Take Hf2CN4 (P-3m1). We change its biaxial strain in the (0001) plane until the mean nearest-neighbour distance is 1.724 Å, within 0.001 Å. The calculations are SCAN+rVV10, done in VASP. The catch is that runs exist for 0, +1, +2 and +3 % and for nothing in between.

The search begins at 0 %, which gives 1.705 Å. Right now we are too low. From physics, stretching a crystal usually moves its atoms apart. So the next run should use +2 %. That run gives 1.724 Å. That is close enough to the target. The search took two runs.